To find the strain along [010] under uniaxial stress giving ZrTiPb2O6 (Amm2) a transverse strain of 0.867 % (tolerance 0.200 %), a series of PBE calculations was carried out in VASP 6.6.1. The settings open to calculation are limited to -2, -1, +1 and +2 %.

Starting at −2 %, the result is 2.002 %. At this stage the result is too high. It is known that a crystal that is stretched in one direction usually shrinks across it, so the search moved to +1 %, which gave −0.723 %. The last two runs, joined by a straight line, reach the target at approximately −0.8 %. The next run is therefore at −1 %, which gives 0.858 %. This meets the target within the tolerance, so the search is complete after three runs.